At what biaxial strain in the (001) plane does the volume per atom of WMo (Cmmm) reach 15.68 Å³ within 0.04 Å³? Runs with PBE in CP2K 2026.2 settle this. Calculations are available only at -4.5, -3, -1.5 and 0 %, so the answer must be chosen from these settings.

At 0 %, the starting point, the result is 15.97 Å³.
Because stretching a crystal usually gives it more volume, a value that is too high calls for a move to -3 %. That setting gives 15.41 Å³.
The last two points, joined by a straight line, meet the target at roughly -1.6 %. The closest available setting is -1.5 %, with a result of 15.70 Å³.
The result is within the tolerance, which ends the search after three runs.